The question is which of 12 crystals that contain aluminium has a minimum optical phonon frequency of 107.4 cm⁻¹, within 4.0 cm⁻¹. The minimum optical phonon frequency is calculated for one candidate at a time with PBEsol in VASP 6.6.1. The bulk modulus of each candidate is known from earlier calculations and is listed below.

| candidate | bulk modulus (GPa) |
|---|---|
| VAlC2 (P6_3mc) | 164.2 |
| TaAlIr2 (P4/mmm) | 275.3 |
| ScAlO3 (R3m) | 205.7 |
| Al2CoAg (Heusler) | 148.3 |
| TiAlRu2 (P4/mmm) | 227.8 |
| Al3Rh (P-6m2) | 111.4 |
| AlGaSbAs (Pmm2) | 60.1 |
| AlCuIr2 (P3m1) | 239.7 |
| Sc2AlN3 (I-4m2) | 162.3 |
| ZrHf3Al2C2 (P3m1) | 142.0 |
| Al4GaAs3P2 (I-4m2) | 77.3 |
| Al5InAs3P3 (Cm) | 75.8 |

For crystals that contain aluminium, earlier results suggest that a higher bulk modulus mostly goes with a higher minimum optical phonon frequency, and the choice of candidates follows this. I start with VAlC2, which gives 116.8 cm⁻¹. The result is above the target. I turn to a crystal with a lower bulk modulus, Al2CoAg (148.3 GPa), which gives 130.0 cm⁻¹. Al2CoAg does not follow the rule of thumb: its result moved away from the target. So bulk modulus is not the whole story. The search goes on. Since the value is too high, a lower bulk modulus is needed. Al3Rh has 111.4 GPa and gives 104.2 cm⁻¹. This is the crystal that was looked for, so the search ends here.